## Search for the pressure that yields a specified lattice parameter a in Zr4GeO10 (I4/mmm)

For Zr4GeO10 (I4/mmm), the pressure is sought at which a lattice parameter a of 3.5038 Å is obtained, with a tolerance of 0.0030 Å. All runs were carried out with r2SCAN+rVV10 in VASP 6.6.1. Runs can be carried out at 0, 4, 8, 12 and 16 GPa and at no other settings.

The first calculation, at 8 GPa, gives 3.5189 Å. It is known that pressure usually shortens the lattice parameters. With the value so far too high, 12 GPa was therefore calculated next, giving 3.5026 Å. This is within the tolerance of the target, 3.5038 Å, and the search was ended after two runs. The setting that would give exactly 3.5038 Å is estimated by interpolation to be about 11.71 GPa.